Search over biaxial strain in the (100) plane for a target volume per atom of Al2NiPt (Pmn2_1)

Wanted is the biaxial strain in the (100) plane at which the volume per atom of Al2NiPt (Pmn2_1) comes to 14.10 Å³, give or take 0.03 Å³. The answer comes from calculations with PBE in CP2K. Runs are possible only at -3, -2, -1 and 0 %.

The search starts at -1 %. The result is 13.91 Å³. So far the value is too low. It is known that stretching a crystal usually gives it more volume. This points to 0 % as the next setting. The result is 14.08 Å³. The result is close enough to the target. No further runs are needed.